**Finding a wanted minimum direct gap among crystals that contain tin**

The aim is to find, among 12 crystals that contain tin, a crystal whose minimum direct gap is 3.54 eV within 0.10 eV. We use G0W0@HSE06 in VASP and calculate one candidate at a time. The crystal structures were relaxed beforehand with HSE06.

Below, each candidate is shown with its mean atomic mass, which is known beforehand.

<table>
<tr><th>candidate</th><th>mean atomic mass (u)</th></tr>
<tr><td>BaSnPbO4 (Cmc2_1)</td><td>75.32</td></tr>
<tr><td>SnSiO4 (F-43m)</td><td>35.13</td></tr>
<tr><td>SrCaSn2O6 (P4/mmm)</td><td>46.11</td></tr>
<tr><td>BaCaSnO4 (Cmc2_1)</td><td>51.44</td></tr>
<tr><td>Cd2Sn2AsP3 (C2)</td><td>78.76</td></tr>
<tr><td>BaSrSnO4 (Cmc2_1)</td><td>58.24</td></tr>
<tr><td>Li8SiSnO8 (Amm2)</td><td>18.35</td></tr>
<tr><td>Sr2ZrSnO6 (P4/mmm)</td><td>48.12</td></tr>
<tr><td>SnO2 (rutile)</td><td>50.24</td></tr>
<tr><td>SnO2 (Fd-3m)</td><td>50.24</td></tr>
<tr><td>ZrSnPb2O6 (P4/mmm)</td><td>72.03</td></tr>
<tr><td>CaSn2PbO6 (P4/mmm)</td><td>58.07</td></tr>
</table>

Among crystals that contain tin, a higher mean atomic mass has in earlier results mostly gone with a smaller minimum direct gap, and we use this to pick the next candidate.

The search begins with BaCaSnO4. Its calculated minimum direct gap is 5.22 eV. We need a lower value, so we choose ZrSnPb2O6 with its higher mean atomic mass of 72.03 u. It gives 3.59 eV. This crystal is the one we were looking for.